# How to screen crystals of space group F-43m for a target minimum direct gap

In this example, the question is which of 14 crystals of space group F-43m has a minimum direct gap of 0.52 eV, within 0.10 eV. We calculate the minimum direct gap for one candidate at a time, using r2SCAN in VASP. For the geometry, the structures were taken as relaxed earlier with PBE.

To guide the choice, the table below gives the known mean atomic mass for every candidate.

```
candidate	mean atomic mass (u)
SrTiSnPbO6	55.74
MgZnAl4O8	23.26
CsRbTiCl6	53.22
BaCaYSbO6	48.41
HgSO4	49.44
TaMnAlCo	80.45
MgAl4CdO8	26.62
Ga8AsP7	53.10
LiScIr4O8	67.77
RbIO4	46.06
K2ZrZnO4	37.35
BaCaZrTiO6	41.25
BaSrZrSnO6	53.09
RbNaTiF6	30.03
```

Among crystals of space group F-43m, those with a higher mean atomic mass have mostly shown a smaller minimum direct gap in earlier results. That rule guides the choice here.

1. The first candidate is RbNaTiF6, and its minimum direct gap comes out as 5.35 eV.
2. That is too high, so next is a crystal with a higher mean atomic mass: TaMnAlCo, at 80.45 u. It gives 0.52 eV.

That value is close enough to the target of 0.52 eV, and this crystal is the one the search was after. It took two runs.